The aim is to locate the thickness of a film with (10-10) faces for which the mean nearest-neighbour distance of SnPb2Te2Se (P-3m1) comes to 3.023 Å within 0.003 Å, using PBE in the unnamed plane-wave code. Only 3.9, 7.8, 11.8 and 15.7 Å are available as settings for the runs.

At 11.8 Å, the first result is 3.015 Å. That is lower than wanted. To find out in which direction to move, a second run was done at 15.7 Å, with the result 3.023 Å. This is close enough to the target of 3.023 Å, and the search ends after two runs.